Which of 11 crystals of space group R3m has a density of 4.713 g/cm³, within 0.100 g/cm³? We answer this by calculating candidates one by one with PET-OMAD-S in UPET.

Below we list the mean atomic mass of all candidates, which is already known.

\begin{tabular}{lr}
\hline
candidate & mean atomic mass (u) \\
\hline
B2AsN & 27.64 \\
InB4Sb5 & 76.69 \\
Si3Ge2Sn2C3 & 50.30 \\
NaCSN & 20.27 \\
Zn2BeHg2Te5 & 117.90 \\
Si9Sn5 & 60.45 \\
NbAu3SeS3 & 107.37 \\
Be4CdS5 & 30.88 \\
BaSr2TiCrO8 & 41.57 \\
Si6GeC7 & 23.23 \\
Ga7Sb6As & 92.40 \\
\hline
\end{tabular}

Earlier results for crystals of space group R3m show that those with a higher mean atomic mass mostly have a higher density. This guides the choice of the next candidate.

The search opens with InB4Sb5, whose density is 6.195 g/cm³. The result is too high. Following the rule of thumb, we pick BaSr2TiCrO8, which has a lower mean atomic mass of 41.57 u, and obtain 4.643 g/cm³. This crystal is the one we were looking for, found after two runs.